**In-plane stress of Mg2Pt (P6_222) as a function of biaxial strain in the (10-10) plane**

For Mg2Pt (P6_222), the in-plane stress is to be brought to 3.191 GPa within 0.300 GPa by choosing the biaxial strain in the (10-10) plane. Runs use r2SCAN in VASP. The choice is restricted to -2, -1, +1 and +2 %.

The search begins at -2 %, which gives -3.604 GPa. The value so far is too low. Since more stretching needs more tensile stress, the next setting is +1 %, on the side this points to. It gives 1.570 GPa. The last two runs, joined by a straight line, point to about +1.9 %. The run is made at +2 %, the nearest setting, and gives 3.012 GPa. That is within the tolerance, so the search ends here.